For Ca2SiO4 (I4/mmm), a volume per atom of 10.59 Å³ is wanted, within 0.01 Å³. The strain along [110] under uniaxial stress that gives it is found from r2SCAN+D4 calculations in the unnamed plane-wave code. Calculations can be carried out at 0, +0.8, +1.6 and +2.4 %, and at no other settings.

The search is started at 0 %. The result is 10.50 Å³. +0.8 % is chosen next. The reason is that the current value is too low and stretching a crystal usually gives it more volume. The run at +0.8 % gives 10.55 Å³. A straight line through the last two results points to about +1.44 %. The closest available setting, +1.6 %, gives 10.61 Å³. The target of 10.59 Å³ is bracketed by +0.8 % and +1.6 %. These settings are neighbours, so nothing lies between them. Neither result is within the tolerance. +1.6 % gives the closest value, 10.61 Å³. The estimate from a straight line between the two is about +1.33 %.